Our task is to find a crystal. It should have a maximum atomic spin moment of 4.38 μB, within 0.20 μB. The candidates are 10 crystals of three elements, and we calculate them one by one with PBE+U in VASP 6.6.1. Here is a table of the volume per atom for all candidates. The values come from earlier calculations.

| candidate | volume per atom (Å³) |
|---|---|
| Ni3PF12 (Im-3m) | 13.9 |
| Eu3Cu3Sb4 (I-43d) | 24.8 |
| Na10EuCd12 (I-43m) | 31.2 |
| Ca3Mn2O7 (Cmc2_1) | 11.6 |
| FeI3O9 (P6_3) | 15.8 |
| Eu3Al2Ni6 (Im-3m) | 17.2 |
| V7MnO12 (R-3) | 10.6 |
| GdAl3Ni (Pnma) | 17.8 |
| Gd5Ga3B (P6_3/mcm) | 24.5 |
| InFeO2 (Fddd) | 12.8 |

Earlier work on crystals of three elements gives us a hint. If the volume per atom is larger, the maximum atomic spin moment is mostly larger as well. We follow this hint when choosing. Our first choice is InFeO2. For it we obtain 3.70 μB. This result is too low. So we pick a crystal with a larger volume per atom. We choose FeI3O9, whose volume per atom is 15.8 Å³. It gives 4.31 μB. This is the crystal we were looking for. The search stops here.